### Finding the biaxial strain in the (010) plane that gives SiGe8SnC2 (Cm) a chosen density

The aim is to find the biaxial strain in the (010) plane at which the density of SiGe8SnC2 (Cm) reaches 5.20 g/cm³, within 0.01 g/cm³. Calculations with GFN1-xTB in tblite are used to answer this. At settings other than -1.6, -0.8, 0, +0.8 and +1.6 %, no runs could be done.

Starting at 0 % gives a value of 5.16 g/cm³. Up to this point the value was too low. It is known that stretching a crystal usually lowers its density, so the search moved to -1.6 % and obtained 5.24 g/cm³. A linear estimate based on the last two runs points to about -0.80 %. We therefore run at -0.8 %, the closest available setting, and obtain 5.20 g/cm³. This is within the tolerance, so the search ended after three runs.